# AlSb (zinc blende): finding the share of Sb replaced by As that gives a target lattice parameter a

The question addressed by these PBE calculations in VASP 6.6.1 is at which share of Sb replaced by As the lattice parameter a of AlSb (zinc blende) equals 5.864 Å, within a tolerance of 0.030 Å. Only the settings 0, 25, 50, 75 and 100 % were available for the runs.

The first run, at 50 %, gives 5.983 Å. As the result is too high and the direction of change is not yet known, we try 75 % next and obtain 5.859 Å. The value is close enough to the target, and the search ends after two runs. By interpolation between the results, a value of exactly 5.864 Å corresponds to about 74.0 %.